### Choice of biaxial strain in the (001) plane for a target mean nearest-neighbour distance in ZrHClO (Pmm2)

The task in this entry is to find the biaxial strain in the (001) plane at which the mean nearest-neighbour distance of ZrHClO (Pmm2) comes to 1.6865 Å, with a tolerance of 0.0008 Å. I use PBE in SIESTA. Calculations can be done at -1.6, -0.8, 0, +0.8 and +1.6 % and at no other settings.

The run at +1.6 % comes first and gives 1.6945 Å.
Because stretching a crystal usually moves its atoms apart, a value that is too high tells me which side to search. I choose +0.8 % and obtain 1.6901 Å.
A straight line through the last two runs reaches the target at about +0.15 %. The nearest setting available is 0 %, which gives 1.6861 Å.
The result falls inside the tolerance, and I stop the search at this point.